**Adjusting the pressure to obtain a given band gap in CdTe (zinc blende)**

At which pressure does the band gap of CdTe (zinc blende) come to 1.11 eV, within 0.05 eV? I answered this with calculations using PBEsol in the unnamed code. Only -2, -1, 0, 0.9, 2.1, 4.5, 9, 15, 22.5 and 30 GPa can be used as settings.

The first run, at 0 GPa, gives 0.65 eV. The value is too low. Since one run alone does not indicate the direction, I tried 0.9 GPa next and obtained 0.71 eV. A straight line through the last two runs reaches the target at about 6.90 GPa. The nearest available setting is 9 GPa, which gives 1.10 eV. The value is within the tolerance, so the search was complete after three runs.